Finding the strain along [100] under uniaxial stress at which GaIn3Pt2 (P-4m2) reaches a target density

At which strain along [100] under uniaxial stress the density of GaIn3Pt2 (P-4m2) comes to 10.196 g/cm³, within 0.005 g/cm³, is settled here by calculations with PBE in SIESTA. Within this work, runs are possible at -2, -1, 0, +1 and +2 % and at no other settings.

First, +1 % is tried, giving 10.147 g/cm³. It is known that stretching a crystal usually lowers its density. With the present value too low, the next run therefore uses −1 %, which yields 10.194 g/cm³. Here the tolerance is met, and the search stops after two runs in total.